It was to be found at which biaxial strain in the (0001) plane the mean nearest-neighbour distance of HgAs2O6 (P-31m) comes to 1.953 Å, within 0.001 Å. For this, calculations were run with PBE in Quantum ESPRESSO. Calculations are restricted to the settings 0, +0.75, +1.5 and +2.25 %, and no others can be run.

A first run was made at 0 % and gave 1.939 Å. The run so far gave a value that is too low, and stretching a crystal usually moves its atoms apart. This points towards +0.75 %, which was run next and gave 1.946 Å. The last two runs, joined by a straight line, reach the target at about +1.50 %. The run at +1.5 %, the nearest available setting, gave 1.953 Å. The target of 1.953 Å is met within the tolerance, so no further runs were needed.